Target: an effective hole mass of 3.758 mₑ, within 0.100 mₑ, among 10 crystals that contain lutetium. Candidates are calculated sequentially with PBE in SIESTA.

Each candidate's band gap has already been calculated. The values are summarised in the table below.

```
candidate	structure	band gap (eV)
LuSc2AlO6	R3	4.319
LuYAl2O6	R32	5.279
Lu2InN3	I4/mmm	0.571
LaLuSO2	P3m1	2.603
Lu2Se2S	P-6m2	0.832
LuAl2GaS6	R3	1.751
LaLuF6	P2/m	6.355
LuTaO4	I-4m2	2.461
CsLu2AsC	P4mm	0.758
LuInSi2O7	C2	3.279
```

The search draws on a trend seen in earlier results for crystals that contain lutetium, where a larger band gap mostly comes with a larger effective hole mass.

1. The calculation for LuYAl2O6, the first candidate, yields an effective hole mass of 0.901 mₑ.
2. The result lies below the target. We therefore move to a larger band gap and try LaLuF6 (6.355 eV), which gives 3.760 mₑ.

As this falls within the tolerance, the search ends with this crystal after two runs.